Finding a crystal with a target mean nearest-neighbour distance among crystals that contain antimony

Among 14 crystals that contain antimony, we look for a mean nearest-neighbour distance of 2.55 Å within 0.02 Å, calculating one candidate after another with PET-MAD-S 1.6 in UPET 0.3.1. The following table gives the known mean atomic mass for all candidates.

| candidate | structure | mean atomic mass (u) |
|---|---|---|
| SbNO | I2_12_12_1 | 50.6 |
| Pd4Sb4TeSe3 | R3 | 106.4 |
| Al4Sb3As | P-4m2 | 68.5 |
| GaInSbAs | Pm | 95.3 |
| In4SbAs2P | Pm | 95.2 |
| BiSbS4 | P-6m2 | 76.5 |
| Cu3SbSe4 | R3m | 78.5 |
| Ga3In3Sb5As | Cm | 103.1 |
| Al2Ga4SbAs5 | Pm | 69.1 |
| AlIn2SbAs2 | Imm2 | 88.0 |
| Ga4SbAs4N | R3m | 71.4 |
| SiSnPb2Sb4 | I-4 | 131.0 |
| AlGaIn2Sb2As2 | Pm | 90.0 |
| In2BiSb | R3m | 140.1 |

Candidates are chosen using a trend seen in earlier results for crystals that contain antimony. Those with a higher mean atomic mass mostly show a larger mean nearest-neighbour distance.

The first candidate is Pd4Sb4TeSe3, and its mean nearest-neighbour distance comes out as 2.66 Å. Since the value is above the target, we turn to GaInSbAs, with a lower mean atomic mass of 95.3 u. It returns 2.56 Å. With this, the crystal that was looked for is found.